### Which of the crystals that contain zinc has the wanted band gap

We seek, among 11 crystals that contain zinc, a crystal with a band gap of 2.02 eV. A deviation of 0.10 eV is accepted. Each candidate is calculated separately with LDA, using GPAW 26.7.0. Each structure had first been relaxed with a different method, PBEsol. Below, the candidates appear with their known mean atomic mass.

| candidate | mean atomic mass (u) |
|---|---|
| MgZnCd2O4 (Amm2) | 47.31 |
| MgZn2CdTe4 (Pm) | 97.23 |
| ZnSiO3 (R32) | 28.29 |
| ZnS (wurtzite) | 48.72 |
| Zn2SiO4 (I-42d) | 31.83 |
| Zn6TeSe3S2 (Cm) | 68.41 |
| ZnBeSe2 (P3m1) | 58.08 |
| ZnPb2Te2S (P-3m1) | 127.84 |
| MgZnSiSnO6 (R3) | 33.25 |
| ZnSiN2 (R3m) | 30.37 |
| Mg3ZnCd2Se6 (P1) | 69.75 |

Earlier results suggest a rule that holds for crystals that contain zinc. Where the mean atomic mass is higher, the band gap is mostly smaller. We follow this rule in choosing candidates. First, Mg3ZnCd2Se6 is calculated. Its band gap is 1.33 eV. The result lies below the target. We therefore turn to a crystal with a lower mean atomic mass: ZnS, at 48.72 u. Its value is 2.03 eV. This is the crystal we were looking for.